Which of 10 crystals that contain gallium has an effective electron mass of 0.43 mₑ, within 0.02 mₑ? The effective electron mass is calculated with rSCAN in VASP, one candidate at a time. Crystal structures were taken from earlier r2SCAN relaxations.

The candidates and their band gaps, as obtained in earlier calculations, are as follows.

| candidate | structure | band gap (eV) |
|---|---|---|
| GaPO4 | I-4 | 5.5 |
| AlGaInAs3 | P3m1 | 0.6 |
| Al3Ga2Sb5 | Imm2 | 1.1 |
| Al3Ga3AsP5 | P3m1 | 1.6 |
| GaPO4 | Pnma | 4.6 |
| AlGa3B2N6 | Cm | 3.2 |
| ScGaSiGeO7 | P1 | 4.6 |
| AlGaIn6N8 | P3m1 | 0.7 |
| Ga2BAs2P | Imm2 | 0.6 |
| Ga3SbAsP | Imm2 | 0.6 |

The search draws on a trend seen earlier for crystals that contain gallium: a larger band gap mostly comes with a larger effective electron mass.

The search begins with Ga2BAs2P, which gives 0.30 mₑ.

To bring the value up, Al3Ga3AsP5 is chosen for its larger band gap of 1.6 eV. It yields 0.32 mₑ.

Too low. Next is AlGa3B2N6, whose band gap is larger at 3.2 eV. Result: 0.37 mₑ.

A straight line through the last two results puts the target at a band gap of about 5.1 eV. Of the remaining crystals, GaPO4 (I-4) comes nearest (5.5 eV) and gives 0.55 mₑ.

Too high. Next is GaPO4 (Pnma), whose band gap is smaller at 4.6 eV. Result: 0.43 mₑ.

This crystal fits the requirement within the tolerance, which completes the search after five runs.